**Finding the strain along [001] under uniaxial stress that gives HfTa3 (Cmmm) a target density**

This search asks which strain along [001] under uniaxial stress gives HfTa3 (Cmmm) a density of 15.600 g/cm³, within 0.006 g/cm³. The calculations are done with CHGNet 0.3.0 in the chgnet package. Runs can be done at -3, -1.5, 0, +1.5 and +3 %, but not at any setting in between or beyond.

The search begins at 0 %, with a result of 15.538 g/cm³. So far the value is too low. Since stretching a crystal usually lowers its density, the next setting to try is −1.5 %, which gives 15.567 g/cm³.

A straight line through the last two runs reaches the target at about −3.2 %. The nearest available setting is −3 %, which gives 15.600 g/cm³. That falls close enough to 15.600 g/cm³, and the search is done.